The lattice parameter c of Pb2SeS (R-3m) as a function of share of Se replaced by Te: work so far

Using PET-OMat-S in UPET 0.3.1, we search for the share of Se replaced by Te that brings the lattice parameter c of Pb2SeS (R-3m) to 14.59 Å, accepting any result within 0.02 Å. The available settings are 0, 25, 50, 75 and 100 %, and any answer must come from this list.

The search begins at 0 %, with a result of 14.36 Å. The first run already used the setting at the end of the range, and its value came out too low. Only settings on one side remain, so the next run used 50 %, which gave 14.59 Å. This result is inside the tolerance, so the search is complete.